**Tuning the band gap of NbReWS6 (single layer) by biaxial strain in its plane**

At what biaxial strain in its plane is the band gap of NbReWS6 (single layer) equal to 1.092 eV, within 0.050 eV? We answer with LDA runs in PySCF. All crystal structures had first been relaxed with r2SCAN. We may compute the crystal at 0, +1.2, +2.4 and +3.6 % and at no other setting.

We begin at +2.4 % and obtain 0.722 eV. One run below the target fixes no direction, so a second is made at +1.2 %, giving 0.973 eV. Still short of the target in the right direction, we move further to 0 %. It yields 1.237 eV. Neither 0 % nor +1.2 % is within the tolerance, although 1.092 eV lies between their results. Of the two, +1.2 % is closer, with 0.973 eV. Straight-line interpolation puts the target at about +0.7 %.